Using HSE06 in the unnamed plane-wave code, we search for the share of Si replaced by Ru at which the lattice parameter b of Si2N2O (Cmc2_1) lies within 0.003 Å of 5.538 Å. The setting cannot be varied freely here, because results can be obtained at 0, 6.25, 12.5 and 25 % and at no other values.

At 25 %, the starting point, the result is 5.544 Å. The value from the first run, made at an extreme setting, is too high. Because no setting lies further out on that side, the search must turn toward the others, and the next run, with 6.25 %, gives 5.516 Å. Since the target falls between the values at 6.25 % and 25 %, we try 12.5 %, a setting in between, and obtain 5.529 Å. The target of 5.538 Å falls between the results for 12.5 % and 25 %, two neighbouring settings, and neither of these results lies within the tolerance. The nearer is 25 %, at 5.544 Å. If the result changed linearly between the two settings, the target would be reached at about 20.0 %.